This search goes through 11 crystals that contain silicon to find an effective hole mass of 1.00 mₑ within 0.04 mₑ. The calculations use BEEF-vdW in VASP, one candidate at a time. The table below gives the band gap of each candidate. All values come from earlier calculations.

| candidate | band gap (eV) |
|---|---|
| MgAg2SiSe4 (I-42m) | 0.7 |
| Sr2SiGeO6 (Pmma) | 0.6 |
| MgCuAgSiSe4 (I-4) | 0.7 |
| Sr2SiGeO6 (P4/mmm) | 0.8 |
| Sr2SiO4 (I4/mmm) | 4.2 |
| Y2Si2S7 (C2/m) | 1.5 |
| MgCu2SiSe4 (I-42m) | 0.7 |
| La2Si2O7 (C2/m) | 4.5 |
| MgBeSi2As4 (I-4) | 1.2 |
| HfSiS4 (I4_1/amd) | 1.7 |
| Y2Si2Se7 (C2/m) | 0.5 |

The choice of candidates is guided by earlier results for crystals that contain silicon. In these, the effective hole mass is mostly larger when the band gap is larger.

The first calculation, for MgCuAgSiSe4, gives 0.34 mₑ. This result is too low, so the next candidate should have a larger band gap. It is HfSiS4, with a band gap of 1.7 eV, and gives 1.05 mₑ. From a straight line through the last two results, the target lies at a band gap of about 1.6 eV. The next candidate is Y2Si2S7, with 1.5 eV. Its result is 1.03 mₑ. The result agrees with the target of 1.00 mₑ within the tolerance. This crystal is the one looked for.